### Screening crystals with the rutile structure for a wanted density of states near the Fermi level

This search covers 10 crystals with the rutile structure and looks for a density of states near the Fermi level of 0.38 states/eV per atom within 0.02 states/eV per atom, using LDA as implemented in Quantum ESPRESSO 7.5 for one candidate after another.

Earlier calculations give the mean nearest-neighbour distance for each candidate, as listed below.

```
candidate,mean nearest-neighbour distance (Å)
V2N,1.93
IrO2,1.94
RuSe2,2.40
VO2,1.88
Ti2N,2.04
RhO2,1.93
TaO2,2.00
RuS2,2.29
OsO2,1.93
NbO2,2.00
```

To pick candidates we lean on earlier results for crystals with the rutile structure: those with a larger mean nearest-neighbour distance mostly have a lower density of states near the Fermi level.

Our first calculation is for IrO2: 0.46 states/eV per atom. The result is above the target. We move to a larger mean nearest-neighbour distance and pick TaO2 (2.00 Å), which gives 0.39 states/eV per atom. That is within the tolerance, so this is the crystal we were looking for.